The task was to find, by calculation with LDA in GPAW 26.7.0, the thickness of a film with (001) faces at which TiSi2 (Cmcm) has a surface energy of 1.956 J/m² within 0.005 J/m². I should say that runs are possible at 3.5, 5.3, 7.1 and 8.8 Å and at nothing in between.

The first run was at 3.5 Å, with a result of 2.037 J/m².

Next comes 7.1 Å, with a result of 1.957 J/m². The reason for this choice is that the first run, at an end of the available settings, gave a value that was too high, which leaves only one side open.

That meets the target within the tolerance, so there was no need to go further. In all, the search used two runs.